# Finding the thickness of a film with (110) faces that sets the ionisation energy of BeSiAs2 (I-42d)

Goal: the thickness of a film with (110) faces where BeSiAs2 (I-42d)'s ionisation energy comes to 5.16 eV, within 0.02 eV. Calculations are done with PBEsol in VASP 6.6.1. Runs are possible only at 3.8, 7.5, 11.3 and 15.1 Å.

The first run is at 7.5 Å. It gives 5.20 eV.

Too high. One point cannot show the direction. We try 3.8 Å and get 5.58 eV.

The last step made things worse. So the next setting is 15.1 Å, on the opposite side. There we get 5.12 eV.

One result at 7.5 Å and one at 15.1 Å lie on either side of the target. So we run at 11.3 Å. The result is 5.16 eV.

That is close enough. The search took four runs.